**Selection from crystals that contain chromium by maximum atomic spin moment**

One candidate at a time, the maximum atomic spin moment of 12 crystals that contain chromium is calculated with PBE in VASP 6.6.1 until one comes to 4.144 μB, within 0.040 μB.

The mean nearest-neighbour distance of each candidate is known from previous calculations:

```
candidate,structure,mean nearest-neighbour distance (Å)
NbCrO4,Cmmm,1.99
CrCoSb4,Fdd2,2.60
MnCrTe2,P4/mmm,2.87
CrSb,zinc blende,2.65
Ti6CrSiC4,P-6m2,2.22
Ti4Cr2CN,P-3m1,2.26
Zn2CrFe,P4/mmm,2.61
Cr3AlCd2S8,R-3m,2.44
CrMoC2,R-3m,2.11
Cr2PI,Amm2,2.56
ZrCr2N3,Immm,2.09
Cr2CuO4,I4_1/amd,1.98
```

The choice follows a trend seen in earlier results for crystals that contain chromium: where the mean nearest-neighbour distance is larger, the maximum atomic spin moment is mostly larger. Run 1 is Ti6CrSiC4. Its maximum atomic spin moment is 2.486 μB. The value is below the target, so MnCrTe2 comes next. Its mean nearest-neighbour distance, 2.87 Å, is larger, and its result is 4.128 μB. This is the crystal that was looked for, after two runs.